In this part I wanted to find out at which share of Cd replaced by Zn the volume per atom of MnCdTe2 (P312) reaches 26.43 Å³, within 0.10 Å³. To answer this I ran calculations with SevenNet-l3i5 in SevenNet 0.13.0. I could only run the calculations at 0, 33.3, 66.7 and 100 %.

For a starting point I chose 33.3 %. This gave 26.00 Å³. The first result was too low. To see which direction would bring it up, I also calculated at 100 % and got 24.17 Å³.

To correct the wrong direction of the last step, I ran 0 % next and obtained 26.72 Å³. Neither 0 % nor 33.3 % gives a result within the tolerance of the target, although the target of 26.43 Å³ lies between their results and the two settings are neighbours. The best I could get was 26.72 Å³ with 0 %. A straight line between the two results reaches the target at roughly 13 %.